### Finding the biaxial strain in the (001) plane that gives V3Ge (Pm-3n) a desired density of states near the Fermi level

For V3Ge (Pm-3n), the biaxial strain in the (001) plane is sought at which its density of states near the Fermi level comes to 0.95 states/eV per atom, within 0.02 states/eV per atom, by means of r2SCAN calculations performed with VASP 6.6.1. Calculations are available only at -4.5, -3, -1.5 and 0 %, so the answer can be given only in terms of these settings.

The search begins at 0 %, where the calculation yields 1.41 states/eV per atom. The opening run used a setting at the limit of the range, and its value turned out to be too high. This left only one side of the range open, so the search moved on to −3 %, where the value was 1.10 states/eV per atom. Drawing a straight line through the two most recent runs places the target at roughly −4.5 %, so the next run is made at the nearest available setting, −4.5 %, and gives 0.94 states/eV per atom. The target is met at −4.5 %, where the value comes to 0.94 states/eV per atom, and three runs were needed in all.